Calculations with r2SCAN in VASP 6.6.1 were used to determine the biaxial strain in the (010) plane for which Sr2HfTiO6 (Pmm2) reaches a band gap of 2.79 eV, within 0.02 eV. Calculations are available only at -1.5, 0, +1.5 and +3 %, so the answer is limited to these settings.

We started at +3 %, which gives 2.94 eV.

With the first run at an extreme setting giving too high a value, there was only one way to go, and +1.5 % was run next, giving 2.80 eV. This is within the tolerance, which ends the search after two runs.